Which of the crystals of three elements has the wanted effective electron mass?

We look for an effective electron mass of 0.63 mₑ, to within 0.02 mₑ, among 10 crystals of three elements, calculating the candidates one by one with PBE in VASP.

For each candidate, the band gap is available from previous calculations and is listed below.

\begin{tabular}{lr}
\hline
candidate & band gap (eV) \\
\hline
HgPtSe2 (C2/m) & 1.07 \\
MgBeTe4 (P2\_1/c) & 0.53 \\
CdCO3 (Pnma) & 2.55 \\
MgAl2O4 (R3m) & 4.40 \\
MgCd3O4 (P-43m) & 0.46 \\
Na3LiBr4 (P-43m) & 4.25 \\
NaInF4 (R-3m) & 3.96 \\
GaB2P3 (I-4m2) & 0.51 \\
Sc5InN6 (P2/m) & 0.54 \\
Cs3NbO8 (I-42m) & 2.85 \\
\hline
\end{tabular}

To choose the next candidate, we rely on a trend seen in earlier results for crystals of three elements: a larger band gap mostly comes with a larger effective electron mass.

1. Our first choice is Cs3NbO8. Its effective electron mass is 1.93 mₑ.
2. The value is too high. MgCd3O4 has a smaller band gap, namely 0.46 eV, so it comes next, giving 0.12 mₑ.
3. Drawing a straight line through the last two points, we expect the target at a band gap of roughly 1.13 eV. HgPtSe2, with 1.07 eV, is nearest among those left. Its result is 0.25 mₑ.
4. A straight line through the last two results puts the target at a band gap of about 2.85 eV. Of the candidates left, CdCO3 comes nearest (2.55 eV), and it gives 0.59 mₑ.

No untried candidate has a band gap between 2.55 eV and 2.85 eV, which is where the results so far and the search rule place the wanted crystal. The search therefore closes here, after four runs, with CdCO3's 0.59 mₑ as the closest result.